The shear strain between [100] and [001] required for a prescribed band gap in Ca4Bi2O (I4/mmm)

The aim is to find the shear strain between [100] and [001] at which the band gap of Ca4Bi2O (I4/mmm) equals 1.374 eV to within 0.006 eV. I use HSE06 calculations carried out with the unnamed code. For this question I was limited to 0, +1.5, +3 and +4.5 %.

At +1.5 %, the first calculation yields 1.459 eV. The value lies above the target. With only one point I cannot tell the direction, so I try +4.5 % next and obtain 1.373 eV.

The result agrees with 1.374 eV within the tolerance, which concluded the search. In total I made two runs. An interpolation between the runs places exactly 1.374 eV near +4.47 %.